# Adjusting share of Cd replaced by Zn to reach a chosen formation energy in CdSnO2 (Cm)

The aim of this search is to find the share of Cd replaced by Zn at which the formation energy of CdSnO2 (Cm) reaches −1.1482 eV/atom, within 0.0060 eV/atom. Each setting is checked by a calculation with SevenNet-l3i5+D3(BJ) in SevenNet. Runs are possible only at the following settings: 0, 33.3, 66.7 and 100 %.

A first calculation at 100 % yields −1.2608 eV/atom. With the starting setting at the edge of what is available and its result below the target, the search can only proceed in one direction. It moves to 33.3 %, where the calculation returns −1.1823 eV/atom. Following a straight line through the previous two runs, the target should lie near 4 %. The nearest setting that can be used is 0 %, and it yields −1.1489 eV/atom. The result is within the tolerance, so the workflow accepts it and stops the search.